One candidate at a time, calculations with revPBE in FLEUR determine the band gap until one of 11 crystals of 5 elements gives 1.818 eV within 0.100 eV. A separate method, PBEsol, supplies the relaxed crystal structures used here. The table below gives the known mean atomic mass for all candidates.

```
candidate      structure  mean atomic mass (u)
BaSrZnTeO6         F-43m                 51.39
Ga2In2SbAsP2        P3m1                 78.46
ZrHfTi2Si4Ge4         C2                 64.03
BaSrHfTiO6         F-43m                 54.73
BaSrZrPbO6         F-43m                 61.94
Rb4KNaAu2O2       P4/mmm                 82.99
Al3In3SbAs3P2       P31m                 69.49
BaSrZrSnO6         F-43m                 53.09
SrTiSnPbO6          P4mm                 55.74
Hf3WMo2C3N3         P31m                 82.44
CaLuScTe2Se2        P2/m                 96.16
```

Among crystals of 5 elements, a higher mean atomic mass mostly goes with a smaller band gap, according to earlier results. The search uses this to choose candidates. Starting with BaSrHfTiO6, the search obtains 2.582 eV. The result exceeds the target. The search moves to a higher mean atomic mass and takes ZrHfTi2Si4Ge4 (64.03 u), which gives 0.000 eV. The last two results, joined by a straight line, point to a mean atomic mass of about 57.48 u. SrTiSnPbO6 (55.74 u) lies nearest and gives 1.833 eV. This crystal is the one the search looks for, so the search stops here.